**Tuning the mean nearest-neighbour distance of AlB2N3 (P3m1) by share of B replaced by Ga**

The task is to find the share of B replaced by Ga that brings the mean nearest-neighbour distance of AlB2N3 (P3m1) to 1.63 Å within 0.01 Å. To this end, calculations were performed with PET-OMat-S in UPET 0.3.1. It should be noted that results can be obtained only at 0, 12.5, 50, 75 and 100 %.

The initial run was made at 100 % and produced 1.93 Å. The first run used the setting at one end of the range, and its value came out too high. That leaves only the settings on one side, so 50 % is tried next. It gives 1.73 Å.

A linear estimate from the last two results places the target at about 25 %. The run was made at 12.5 %, the closest setting available, and yielded 1.63 Å. This value agrees with the target of 1.63 Å within the tolerance, and the search ends here.